The search seeks, among 8 crystals of four elements, one with a band gap of 2.91 eV to within 0.10 eV, calculating each candidate in turn with revPBE+D3(BJ) in CP2K 2026.2. Structures had previously been relaxed with PBEsol. The candidates, with their known mean atomic mass:

```
candidate    structure  mean atomic mass (u)
La4InCuO8         C2/m                    62
Sr3MgHF7          Amm2                    35
Li5AlAgSn          R3m                    36
GaCu2BTe4          I-4                    90
AlGa2In2As5        R3m                    77
Al3GaInAs5        Imm2                    64
LaLuCO             R3m                    85
Mg2Zn3CdO6          R3                    38
```

For crystals of four elements, earlier results indicate that the band gap mostly falls as the mean atomic mass rises: a higher mean atomic mass usually means a smaller band gap. This informs the selection.

Calculation begins with AlGa2In2As5, whose band gap is 0.00 eV. Too low, so the search turns to a lower mean atomic mass, choosing Li5AlAgSn (36 u), which gives 0.00 eV. To raise the result, Sr3MgHF7, with a lower mean atomic mass of 35 u, is calculated next: 4.59 eV. The results so far and the search rule place the sought crystal at a mean atomic mass between 35 u and 36 u, but none of the remaining candidates falls in this range. The closest result, 4.59 eV, was obtained for Sr3MgHF7.